For Ti2TaNb3N6 (Cm), I searched for the biaxial strain in the (100) plane that gives a density of 8.81 g/cm³, within 0.03 g/cm³. The runs used PBE in VASP. I can only run it at -2.4, -1.2, 0, +1.2 and +2.4 %.

I started at 0 %. That gives 8.48 g/cm³.
The current value is too low. The relevant fact here is that stretching a crystal usually lowers its density. Following it, the next setting is -2.4 %. That run gives 8.82 g/cm³.
That result meets the target within the tolerance. No further runs are needed.